### Determination of the strain along [010] under uniaxial stress at which CsAlTeSe (Fmmm) attains a given minimum direct gap

At what strain along [010] under uniaxial stress does the minimum direct gap of CsAlTeSe (Fmmm) come to 2.213 eV? A result within 0.006 eV is accepted, and each run is made with PBE in GPAW 26.7.0. The settings at which a calculation may be performed are restricted to -1.5, 0, +1.5 and +3 %.

First, the calculation is carried out at +1.5 %. The result is 2.296 eV.

This is too high, and from a single run the direction of the next step cannot be known. A second run is therefore made at -1.5 %, giving 2.210 eV. The result agrees with the target within the tolerance, so the search is stopped after two runs.